Our question: at what pressure does the mean nearest-neighbour distance of TaNbC2 (P-3m1) reach 2.092 Å, within 0.002 Å? We answer it with r2SCAN calculations in VASP 6.6.1. The answer must come from the settings we can actually run. Those are 0, 4, 8, 12 and 16 GPa, and only those.

Our starting point is 0 GPa. There the value is 2.135 Å. We are too high at the moment. Recall that pressure usually brings the atoms closer together. This points us to 8 GPa, which gives 2.112 Å. A linear estimate gives about 15.0 GPa. We pick 16 GPa, the closest available setting. The run gives 2.092 Å. That meets the tolerance. No further runs are needed.

Below, each run appears once, in the order in which it was made.

| pressure (GPa) | mean nearest-neighbour distance (Å) |
|---|---|
| 0 | 2.135 |
| 8 | 2.112 |
| 16 | 2.092 |